Calculations with PET-OMat-S in UPET were performed for one candidate at a time, in order to identify among 10 crystals of space group C2/m that contain sulfur one whose longitudinal speed of sound is 3.990 km/s, within 0.080 km/s. Each candidate's mean atomic mass, known beforehand, is shown below.

```
candidate   mean atomic mass (u)
ZnCuS2                     48.26
Ag2GePbS4                  77.98
LiFeS2                     31.73
FeCo2S4                    43.14
Na2LiBi3S6                 72.68
Pt2MoSnS8                  71.78
Ge6Te3Se2S                 84.05
Pt2WSnS8                   79.10
Cs3La2LuS6                 86.99
Pb5SeS4                   124.32
```

The selection was guided by earlier results for crystals of space group C2/m that contain sulfur, in which a higher mean atomic mass is mostly accompanied by a lower longitudinal speed of sound.

First, FeCo2S4 was calculated, yielding a longitudinal speed of sound of 5.490 km/s. The target having been exceeded, Cs3La2LuS6 was chosen for its higher mean atomic mass of 86.99 u. Its calculation gave 3.795 km/s. By a linear estimate from the two latest results, the target corresponds to a mean atomic mass of about 81.95 u. The closest remaining candidate, Ge6Te3Se2S at 84.05 u, yielded 4.042 km/s. Since the result corresponds to the target of 3.990 km/s, this crystal was taken as the one sought.